Which of 9 crystals of space group Pm-3n has a density of 9.69 g/cm³, within 0.30 g/cm³? The density is calculated with SCAN in VASP 6.6.1, one candidate at a time. The mean atomic mass is already known for each candidate and is listed in the following table.

\begin{tabular}{lr}
\hline
candidate & mean atomic mass (u) \\
\hline
Ta3Au & 185.0 \\
Nb3Al & 76.4 \\
Mo3Si & 79.0 \\
Mo3Ge & 90.1 \\
Ti3Au & 85.1 \\
Nb3In & 98.4 \\
Ta3Sb & 166.2 \\
Zr3Hg & 118.6 \\
Nb3Sn & 99.4 \\
\hline
\end{tabular}

For crystals of space group Pm-3n, earlier work suggests a general tendency: where the mean atomic mass is higher, the density is mostly higher as well. The search makes use of this.

Beginning with Nb3Al, the density is found to be 7.36 g/cm³. With the value below the target, Nb3Sn is chosen for its higher mean atomic mass of 99.4 u. Its result is 8.94 g/cm³. The target should lie near a mean atomic mass of 110.3 u, by a straight line through the last two results. Zr3Hg has 118.6 u, the nearest value left. The calculation gives 9.18 g/cm³. Linear estimation gives a mean atomic mass of about 159.4 u for the target. Among the candidates left, Ta3Sb lies nearest at 166.2 u, and its result is 15.33 g/cm³. No crystal emerged from this search. According to the results and the rule that steered it, the crystal in question ought to have a mean atomic mass of between 118.6 u and 166.2 u, but none of the candidates still untried lies there. The nearest value, 9.18 g/cm³, belonged to Zr3Hg.